The density of PbSe (rock salt) as a function of share of Pb replaced by Zn: locating a target value

The aim here is to find the share of Pb replaced by Zn at which the density of PbSe (rock salt) comes to 7.530 g/cm³, within 0.080 g/cm³. Each step is a MACE-MPA-0 calculation run in MACE. Since calculations could be done at 0, 25, 50, 75 and 100 % only, the question must be answered among these values.

Starting at 0 %, we find 7.863 g/cm³. Too high at the outermost setting: the remaining candidates all lie on one side. Moving to 50 %, we obtain 7.138 g/cm³. A linear estimate based on the last two results gives about 23 %. The closest setting available is 25 %, and there the result is 7.508 g/cm³. We have thus reached 7.530 g/cm³ within the tolerance, and the search finishes here.